Tuning the mean nearest-neighbour distance of Zn3Cd3Te2C2 (Cmm2) by biaxial strain in the (001) plane

This section determines, by PBE calculations in GPAW, the biaxial strain in the (001) plane for which the mean nearest-neighbour distance of Zn3Cd3Te2C2 (Cmm2) is 2.3372 Å, within 0.0030 Å. Results may be obtained at 0, +1.2, +2.4 and +3.6 %, but not at intermediate or other settings.

The first run, at 0 %, gives 2.3054 Å. At this stage the result was too low. It is known that stretching a crystal usually moves its atoms apart. Accordingly, the search moved to +1.2 %, where the calculated value was 2.3181 Å. The previous step fell short of the target in the correct direction. A run further on, at +2.4 %, yields 2.3314 Å. The change was in the right direction but insufficient. Continuing to +3.6 % gives 2.3445 Å. For +2.4 % the result was 2.3314 Å, the closest obtained to the target of 2.3372 Å. It nevertheless lies outside the tolerance, as does the result for the other neighbouring setting, and no setting between +2.4 % and +3.6 % is available. Linear interpolation between them gives about +2.9 %.

The runs described above are listed in the following table in the order in which they were carried out.

| strain (%) | mean nearest-neighbour distance (Å) |
|---|---|
| 0 | 2.3054 |
| 1.2 | 2.3181 |
| 2.4 | 2.3314 |
| 3.6 | 2.3445 |